## Finding a crystal with a target maximum zone-centre phonon frequency without LO shift among crystals that contain zirconium

In this example we have 12 crystals that contain zirconium and want to find one whose maximum zone-centre phonon frequency without LO shift is 891 cm⁻¹, within 20 cm⁻¹. The maximum zone-centre phonon frequency without LO shift is calculated for one candidate at a time, using SevenNet-0 in SevenNet 0.13.0.

We already know the mean atomic mass for all candidates, and it is listed below.

```
candidate          mean atomic mass (u)
Zr2SnPbO6 (R3m)                   60.44
Zr2HfCN2 (I4mm)                   66.83
ZrTiCrN3 (I4mm)                   38.85
ZrHfTaN3 (P3m1)                   82.11
Zr2Cu3Ag (P3m1)                   80.16
ZrHf2CN2 (C2)                     81.37
Mg2ZrHfO6 (I4/m)                  41.43
ZrTiZn2O6 (R3)                    36.58
BaZrAl2O6 (Imm2)                  37.85
ZrTi2NbO8 (I-4m2)                 33.99
Zr7VN8 (P-3m1)                    50.10
Zr3Si3N8 (R-3m)                   33.57
```

Earlier work on crystals that contain zirconium shows a trend that helps here, since a higher mean atomic mass tends to come with a lower maximum zone-centre phonon frequency without LO shift. Following this trend, we can pick the next candidate more sensibly.

We begin with ZrTiZn2O6, whose maximum zone-centre phonon frequency without LO shift comes out as 687 cm⁻¹. The result is too low. Following our rule, we turn to Zr3Si3N8, which has a lower mean atomic mass of 33.57 u, and obtain 875 cm⁻¹. Since this result falls within the tolerance, we have found the crystal that matches 891 cm⁻¹, after two runs.